This search uses r2SCAN in VASP to find the pressure at which FeCoNi6B4 (Amm2) reaches a lattice parameter a of 4.1616 Å within 0.0050 Å. Runs were not possible at arbitrary settings. We could use 0, 4, 8 and 12 GPa and no others.

At 0 GPa, the starting point, the calculation yields 4.1723 Å.

The result so far is too high. Since pressure usually shortens the lattice parameters, the next setting should lie on the side that corrects this, so we ran 4 GPa, which gave 4.1487 Å.

No available setting gives a result within the tolerance. The neighbouring settings 0 GPa and 4 GPa bracket the target of 4.1616 Å, yet both miss it. Of the two, 0 GPa comes closest, at 4.1723 Å. Interpolating linearly between them, we would expect the target near 1.8 GPa.